To determine the biaxial strain in the (001) plane at which FeTeSe (Pmn2_1) attains a density of 7.580 g/cm³, within 0.020 g/cm³, a series of PET-OMat-S calculations was carried out in UPET. Only the settings -1, 0, +1 and +2 % can be examined, as the runs are restricted to these values.

The first calculation, at -1 %, gives 7.804 g/cm³. It is known that stretching a crystal usually lowers its density. As the result so far was too high, the search continued with +1 %, yielding 7.567 g/cm³.

This lies within the tolerance, and the search ended there. An interpolation between the calculated points places an exact value of 7.580 g/cm³ near +0.89 %.